For Si6SnC3 (Cm), the lattice parameter a is to be brought to 12.57 Å, within 0.01 Å, by choice of pressure. Each run is a calculation with PBEsol in the unnamed code. Admissible settings: 0, 3, 6 and 9 GPa. No intermediate values can be computed.

The search begins at 0 GPa, where the value is 12.66 Å. The value so far is too high. Since pressure usually shortens the lattice parameters, the next run uses 3 GPa. It gives 12.57 Å. The result lies within the tolerance, and the search stops here, after two runs.